The runs below search 9 crystals of space group R-3m that contain chlorine for one whose band gap is 4.70 eV, allowing 0.10 eV either way. Each run covers one candidate and uses LDA in CP2K.

For each candidate, the volume per atom is already known from previous calculations. These values are listed below.

```
candidate,volume per atom (Å³)
CsMgCl3,25.67
Ca2NCl,17.94
Mg2NCl,13.70
CdCl2,23.44
ZrNCl,16.40
ZrCl,21.12
MgCl2,20.93
Na5BrCl4,21.50
La2SeCl2F2,21.32
```

Within crystals of space group R-3m that contain chlorine, previous results show a link between the two properties: a larger volume per atom mostly means a larger band gap. The next candidate is chosen with this in mind.

The search starts with Mg2NCl, whose band gap turns out to be 2.18 eV.

Too low, so the next choice is MgCl2, whose volume per atom is larger (20.93 Å³). The result is 4.80 eV.

This is the crystal that was looked for, found after two runs.